At which biaxial strain in the (11-20) plane does AlN (wurtzite) have a volume per atom of 10.161 Å³? We accept a deviation of 0.010 Å³. The calculations use PBEsol in VASP. Only the settings -2.25, -1.5, -0.75 and 0 % can be used for the runs.

Run 1 is at 0 %. We get 10.460 Å³.

The current value is too high. Because stretching a crystal usually gives it more volume, the next setting is -1.5 %. This run gives 10.257 Å³.

A straight line through the last two runs reaches the target at about -2.21 %. The nearest available setting is -2.25 %. It gives 10.162 Å³.

The result is within the tolerance. The search is done.